**Search among crystals that contain iron for a wanted density**

One candidate at a time, the density is calculated with PBEsol in Quantum ESPRESSO until one of 13 crystals that contain iron gives 11.957 g/cm³ within 0.400 g/cm³. The table gives the known mean atomic mass of each candidate.

| candidate | mean atomic mass (u) |
|---|---|
| V6FePt (Pm-3) | 70 |
| LaFe4Sb12 (Im-3) | 107 |
| FePt3 (P4/mmm) | 160 |
| TaFeSb (half-Heusler) | 120 |
| Fe2Co4GePb (P4/mmm) | 78 |
| KLaTaFeO6 (F-43m) | 51 |
| FeCoNi2 (F-43m) | 58 |
| Sr2FeRuO6 (P4/mmm) | 43 |
| BaFe2PbO6 (P4/mmm) | 55 |
| FeNiB (Fmmm) | 42 |
| La2TiFeO6 (Fm-3m) | 48 |
| Ga3Fe (P4_2/mnm) | 66 |
| Fe2CoPt5 (P4/mmm) | 143 |

Earlier results for crystals that contain iron show that a higher mean atomic mass mostly goes with a higher density. This guides the choice of the next candidate.

The first candidate, FePt3, gives 18.643 g/cm³. A lower mean atomic mass should lower the result. Candidate LaFe4Sb12 (107 u) gives 8.143 g/cm³. The last two results, joined by a straight line, place the target near a mean atomic mass of 126 u. Of the remaining candidates, TaFeSb (120 u) is closest. Result 11.684 g/cm³. That matches the target within tolerance. The search ends with this crystal.